## Picking a crystal by band gap among crystals of space group Cm

The goal is to find, among 10 crystals of space group Cm, a crystal whose band gap is 3.056 eV to within 0.100 eV. The band gap was computed with PBEsol in GPAW, candidate by candidate. The structures themselves come from an earlier relaxation with PBE, not with the method used here.

These are the candidates, along with their mean atomic mass, which is already known:

| candidate | mean atomic mass (u) |
|---|---|
| Ni5Pd3Si8 | 52 |
| GaIn3O6 | 51 |
| Tl3Se2SN | 117 |
| ScAl2Ga2N5 | 31 |
| Al3Ga2Sb2As3 | 69 |
| AlIn5As4P2 | 80 |
| Al6Sb3As2P | 59 |
| Al2In4Sb3N3 | 77 |
| GaIn5N6 | 61 |
| GaAl3N4 | 26 |

Earlier results for crystals of space group Cm show that a higher mean atomic mass mostly goes with a smaller band gap, so that's a useful guide for picking the next candidate.

The first candidate is Tl3Se2SN, and its band gap comes out at 0.222 eV.

Too low. Moving to a lower mean atomic mass, the next candidate is Al6Sb3As2P (59 u), which gives 0.335 eV.

Since the result is below the target, I picked a crystal with a lower mean atomic mass, GaAl3N4 with 26 u, and got 3.334 eV.

Going by a straight line through the last two results, the target sits at roughly 29 u in mean atomic mass. Next is ScAl2Ga2N5 (31 u), the closest match left, at 2.003 eV.

After four runs, I have to report that the search came up empty. The results and the search rule both point to a mean atomic mass somewhere between 26 u and 31 u, and there's no untried candidate in that interval. GaAl3N4's value of 3.334 eV was the nearest we got.